The search asks which of 14 crystals that contain tungsten has a minimum direct gap of 1.71 eV, within 0.20 eV. The minimum direct gap is calculated with r2SCAN in VASP, one candidate at a time. The crystal structures used here had already been relaxed with PBE before these calculations were run. Before any calculation of the target property, the mean atomic mass of every candidate was already available, as listed below.

```
candidate  structure  mean atomic mass (u)
HfWO5         Pmn2_1                  63.2
W3TeO12         Pmmm                  54.4
WMoO6           Pmm2                  47.0
Li2WO4        spinel                  37.4
La2WO6         I-42m                  62.0
HfAg2WS6          R3                  77.0
HfWO5           Pmm2                  63.2
HfWO5         Pmc2_1                  63.2
Na2WSe4        P-62m                  78.0
W2TeO9          Cmmm                  53.3
Rb2WO4        spinel                  59.8
Rb2ZrWCl6      P-3m1                  65.9
AlGaWO6      P-42_1m                  41.8
WMoO6           Cmm2                  47.0
```

In earlier results for crystals that contain tungsten, a smaller minimum direct gap mostly appears together with a higher mean atomic mass, and the search used this relation to decide which candidates to calculate.

1. The search starts with WMoO6 (Pmm2), whose minimum direct gap comes out at 1.00 eV.
2. Since the value lies below the target, the search moves to a lower mean atomic mass and takes AlGaWO6 (41.8 u), which yields 1.78 eV.

That result matches the target of 1.71 eV, so this crystal is the one that was sought.